**Finding a crystal with a target electron affinity among films with (010) faces**

Which of 13 films with (010) faces has an electron affinity of 1.3 eV, within 0.1 eV? To answer this, we run PBE0@PBE calculations in GPAW, one candidate at a time. For the geometry, we rely on a prior relaxation with PBEsol. Each candidate's band gap is known from earlier calculations. The values are as follows.

| candidate | crystal structure | film | band gap (eV) |
|---|---|---|---|
| Zn2SeS(010) | Cm | 5.8 Å | 4.30 |
| Ba2LaSbO6(010) | C2/m | 6.1 Å | 4.24 |
| MgZnO2(010) | Cm | 4.9 Å | 4.65 |
| Si2Ge(010) | C2/m | 7.8 Å, H-capped | 2.54 |
| InI(010) | Cmcm | 12.5 Å | 2.43 |
| Al3AsP2(010) | Imm2 | 11.8 Å | 2.35 |
| Ta2O5(010) | Cmmm | 13.0 Å | 3.45 |
| Ga3InP4(010) | Cm | 3.9 Å | 3.22 |
| BaCl2(010) | Pnma | 4.7 Å | 7.93 |
| Ca2ZrSnS6(010) | P2_1/c | 10.5 Å | 2.52 |
| Al2GaIn3N6(010) | Cm | 5.0 Å | 2.26 |
| AlGaIn2As3P(010) | Cm | 6.2 Å | 1.63 |
| Si2N2O(010) | Cmc2_1 | 11.0 Å | 5.37 |

The choice follows a trend from earlier results. In films with (010) faces, the electron affinity is mostly smaller when the band gap is larger.

1. For the first candidate, Ca2ZrSnS6(010), we obtain 4.5 eV.
2. With the result above the target, we turn to a larger band gap. The candidate BaCl2(010) has a band gap of 7.93 eV and gives 1.3 eV.

The result falls within the tolerance, so this is the crystal the search is after.